Ru2Bi2O7 (Fd-3m): density against biaxial strain in the (110) plane

Task: find the biaxial strain in the (110) plane at which Ru2Bi2O7 (Fd-3m) has a density of 8.78 g/cm³, within 0.01 g/cm³. The runs use MACE-MPA-0+D3(BJ) in MACE 0.3.16. Runs are possible only at -1.5, -1, -0.5 and 0 %.

The first run is at 0 %. It gives 8.74 g/cm³. At this point the value is too low. The next setting follows from a known fact: stretching a crystal usually lowers its density. So we take −1 %. This gives 8.83 g/cm³. Draw a straight line through the last two results. It meets the target near −0.44 %. So the next run is at −0.5 %, which gives 8.78 g/cm³. This is within the tolerance. The search ends.